Going through crystals that contain tantalum to match a longitudinal speed of sound

Here we have 11 crystals that contain tantalum, and we want the one whose longitudinal speed of sound is 5.13 km/s, give or take 0.10 km/s. The longitudinal speed of sound of each candidate gets calculated with PBEsol in the unnamed plane-wave code, one after the other. Earlier calculations have the volume per atom for all the candidates, listed below.

| candidate | structure | volume per atom (Å³) |
|---|---|---|
| ZrTaV4 | F-43m | 15.23 |
| Ta3In | P4/mmm | 18.36 |
| TaWMo2N4 | Amm2 | 10.13 |
| TaNbGa2O8 | Cm | 12.45 |
| TaAlN2 | P3m1 | 11.78 |
| TaNbCN | P-6m2 | 10.96 |
| TaAgO3 | R-3c | 11.95 |
| Ta2VN3 | Amm2 | 9.94 |
| Ta2PtW | P4/mmm | 16.42 |
| Ta4Se3SN4 | I4mm | 13.38 |
| TaNbSi | Fmmm | 15.90 |

Because earlier results for crystals that contain tantalum show a larger volume per atom mostly paired with a lower longitudinal speed of sound, the volume per atom guides which candidate to try.

Starting with TaAgO3, we get a longitudinal speed of sound of 5.60 km/s.

The value is too high. A crystal with a larger volume per atom is taken next, Ta4Se3SN4 (13.38 Å³), and gives 5.17 km/s.

Here we have it: this crystal is the one we wanted.